At which share of Ti replaced by Zr does the entropy at 298 K of TiB2 (P6/mmm) reach 11.64 J/(K·mol of atoms), within 0.20 J/(K·mol of atoms)? We answer this with calculations using PET-OMAD-S in UPET 0.3.1. Only a fixed set of settings is available. These are 0, 33.3, 66.7 and 100 %.

The first run is at 100 %. It gives 12.75 J/(K·mol of atoms). The first run used the setting at one end of the range, and its result was too high. Only settings on one side of it are left. The next run uses 33.3 %. It gives 10.64 J/(K·mol of atoms). A linear estimate from the last two runs points to about 65 %. We take the nearest setting, 66.7 %. The result is 11.57 J/(K·mol of atoms). The value lies within the tolerance. We stop after three runs.